Calculations with MACE-MPA-0 in MACE 0.3.16 are used to determine the share of Al replaced by Ga at which TiAl3O6 (R3) has a formation energy of -3.0765 eV/atom, within 0.0400 eV/atom. Because the runs were restricted to 0, 33.3, 66.7 and 100 %, intermediate settings are not considered here.

At 66.7 %, the initial calculation yields -2.4988 eV/atom. A second run at 0 % serves to find the direction, as the first value is too high. This run yields -3.0682 eV/atom. The result is close enough to the target value of -3.0765 eV/atom, so the search ends after two runs.